A target exciton binding energy among crystals of two elements

The question here is which of 11 crystals of two elements has an exciton binding energy of 1.37 eV, within 0.04 eV. The exciton binding energy is calculated for one candidate at a time with G0W0+BSE in VASP. Prior to the calculations reported here, each structure was relaxed with HSE06.

For each candidate, the refractive index at 589 nm with excitons is already known from earlier calculations and is given in the following table.

| candidate | structure | refractive index at 589 nm, with excitons |
|---|---|---|
| Ta2O5 | C2/m | 2.0 |
| Y2O3 | P-3m1 | 2.0 |
| TiO2 | Pnma | 2.5 |
| SiO2 | I-42d | 1.5 |
| Ta2O5 | C2/c | 2.4 |
| GeS2 | P4_12_12 | 2.5 |
| GeO2 | P4_12_12 | 1.6 |
| ZrO2 | rutile | 2.2 |
| GeO2 | I-42d | 1.7 |
| SiO2 | P6_3/mmc | 1.5 |
| TiO2 | P6_3/mmc | 1.8 |

The choice of the next candidate draws on earlier results for crystals of two elements: there, a higher refractive index at 589 nm with excitons mostly accompanies a smaller exciton binding energy.

1. With Y2O3 as the first candidate, the result is 0.68 eV.
2. Next comes SiO2 (I-42d), chosen for its lower refractive index at 589 nm with excitons of 1.5 because the last result was too low, and it yields 1.39 eV.

This crystal is therefore the one that was sought.